The aim is to find, by calculation with PBEsol in VASP 6.6.1, the share of Br replaced by Cl for which the formation energy of Cs2CdPbBr6 (P4/mmm) equals −1.52 eV/atom within 0.01 eV/atom. Calculations are available at 0, 16.7, 50, 83.3 and 100 % and at no other settings.

At 50 %, the starting point, the result is −1.46 eV/atom. Because one result cannot indicate the direction, and this one lies above the target, a second point at 16.7 % is calculated. It comes out at −1.39 eV/atom. According to a straight line through the two most recent results, the target lies at about 79 %. Since the nearest setting available is 83.3 %, the next run is made there and gives −1.50 eV/atom. A straight line through the last two runs reaches the target at about 95 %. The nearest available setting is 100 %, which gives −1.52 eV/atom. With this result inside the tolerance, the search stops here, having taken four runs.